### Crystals that contain tungsten: selection of a crystal with a given minimum direct gap

The aim is to identify which of 13 crystals that contain tungsten has a minimum direct gap of 0.64 eV, within 0.04 eV. The minimum direct gap is calculated for one candidate at a time with rev-vdW-DF2 in CP2K 2026.2.

Earlier calculations provide the formation energy for every candidate, as shown below.

```
candidate           formation energy (eV/atom)
WMoTeS3 (P3m1)                         −0.7536
W2Mo2Te3Se5 (P3m1)                     −0.3666
W4Se5S3 (P3m1)                         −0.7064
WSe2 (P6_3/mmc)                        −0.5346
WSeS (R3m)                             −0.7658
W2MoSe3S3 (Cm)                         −0.7957
WMoTe3S (P3m1)                         −0.2990
W2Mo2SeS7 (Cm)                         −1.0158
W4TeSe3S4 (Pm)                         −0.6942
W2SeS3 (P3m1)                          −0.8889
W2Mo2Te5Se3 (P3m1)                     −0.2226
WMo3S8 (Pmm2)                          −1.0512
WSe3 (P4/ncc)                          −0.0042
```

The choice of candidates is guided by earlier results for crystals that contain tungsten, in which a higher formation energy mostly goes with a smaller minimum direct gap.

The search begins with W4TeSe3S4, giving 1.16 eV.

As the last result is too high, WMoTe3S, with a higher formation energy (−0.2990 eV/atom), was calculated next and gave 0.38 eV.

A linear estimate from the last two points places the target near a formation energy of −0.4307 eV/atom. The closest remaining candidate is W2Mo2Te3Se5, at −0.3666 eV/atom, which yielded 0.61 eV.

The result lies within the tolerance, and the crystal is taken as the one that was looked for.